Biaxial strain in the (100) plane as a control on the volume per atom of Ti3O5 (C2/m)

We ask at which biaxial strain in the (100) plane the volume per atom of Ti3O5 (C2/m) reaches 11.15 Å³, within 0.01 Å³, and answer this with calculations using PET-OMat-S in UPET. We restrict the runs to -1, -0.5, 0, +0.5 and +1 %, and no intermediate settings are computed.

The first run, at 0 %, gives 11.09 Å³.

The value so far is too low. Since stretching a crystal usually gives it more volume, the search moves to +0.5 %, which gives 11.15 Å³. This meets the target of 11.15 Å³ within the tolerance, so no further runs are needed.